The search covers 11 crystals of four elements for a minimum direct gap of 2.475 eV, within 0.080 eV. Each candidate is run separately with G0W0@PBE in VASP. The structures were relaxed beforehand with PBEsol, a different method. Already known for all candidates is the mean atomic mass:

| candidate | mean atomic mass (u) |
|---|---|
| K2TaNbO6 (P4/mmm) | 44.8 |
| Li2VBiO6 (R3) | 37.0 |
| AlGaIn2S6 (Cm) | 51.9 |
| Ga4TeSeS2 (Pm) | 68.7 |
| K3BaSe2Br (P4/mmm) | 70.4 |
| SrLiGaP2 (I-4m2) | 45.2 |
| CsGeI2Br (Pmmm) | 107.8 |
| MgGaSe2I (P2/m) | 75.8 |
| GaAgTeSe (Cc) | 96.0 |
| HfSiCO6 (P1) | 35.0 |
| MgCdSn2O6 (R3) | 47.0 |

For crystals of four elements, earlier results suggest that the minimum direct gap is mostly smaller where the mean atomic mass is higher, so the choice follows the mean atomic mass.

The search starts with HfSiCO6, which gives 7.315 eV. This is too high. The next candidate should have a higher mean atomic mass. CsGeI2Br, at 107.8 u, gives 2.448 eV. This crystal fits the target, so the search stops here.